This entry records a search for the biaxial strain in the (001) plane that brings the Fermi velocity of Co2NiPt (C2/m) to 2.90 ×10⁵ m/s, with a tolerance of 0.01 ×10⁵ m/s. Each run uses PBEsol in VASP. Runs can be carried out at 0, +1.2, +2.4 and +3.6 %, and nowhere in between.

The first run, at 0 %, gives 2.96 ×10⁵ m/s. With the first result too high at an end of the range, only one side of the settings was left to try. Setting +2.4 % came next and yielded 2.90 ×10⁵ m/s. That is close enough to the target of 2.90 ×10⁵ m/s, and the search stops after two runs.